Sought: one of 12 films with (100) faces that contain oxygen with an ionisation energy of 5.21 eV, within 0.20 eV. Candidates are calculated one at a time with HSE06@PBE in GPAW. The crystal structures had been relaxed with r2SCAN before these calculations.

The table gives the band gap of every candidate from earlier calculations.

| candidate | crystal structure | film | band gap (eV) |
|---|---|---|---|
| CsAuO(100) | Cmcm | 11.6 Å | 2.239 |
| Ga2O3(100) | C2/m | 17.9 Å | 3.942 |
| ZnSn2O3(100) | C2/m | 4.4 Å | 1.598 |
| CsRbO2(100) | Imm2 | 6.3 Å | 2.108 |
| GeSnO4(100) | P-42_1m | 4.6 Å | 4.299 |
| Mg4Zn3O7(100) | C2/m | 9.5 Å | 3.333 |
| ZrSO(100) | P4/nmm | 9.0 Å | 2.682 |
| HfO2(100) | I4_1/amd | 8.0 Å | 6.019 |
| SnO2(100) | Pbcn | 9.5 Å | 2.748 |
| Sr2MgWO6(100) | I4/m | 8.2 Å | 3.714 |
| Zn2CdO3(100) | Cmc2_1 | 10.1 Å | 2.358 |
| ZrO2(100) | P4_2/nmc | 5.4 Å | 4.412 |

Within films with (100) faces that contain oxygen, earlier results show band gap and ionisation energy mostly rising together, a larger band gap with a higher ionisation energy. This guides the search. The search starts with Sr2MgWO6(100), which gives 6.57 eV. This is too high, so the next candidate has a smaller band gap: SnO2(100), with 2.748 eV. It gives 9.28 eV. The rule of thumb fails for SnO2(100), whose result lies further from the target. The band gap is not the only factor. Since the value is too high, the next candidate has a smaller band gap. That is ZnSn2O3(100), with 1.598 eV. Its result is 5.23 eV. That is close enough to the target, and this crystal is the one looked for.